To determine the biaxial strain in the (010) plane that gives ZrTiPb2O6 (Pmm2) a strain normal to the plane of -0.72 % (within 0.20 %), I performed calculations with PBE in VASP. Calculations are available only at the following settings: -2.4, -1.2, +1.2 and +2.4 %.

A first calculation at +2.4 % yields -1.60 %. The search has so far produced a value that is too low. As a crystal that is stretched in a plane usually gets thinner across it, the setting to try next is +1.2 %. Its result is -0.82 %. This lies within the tolerance of the target, so I end the search here, after two runs.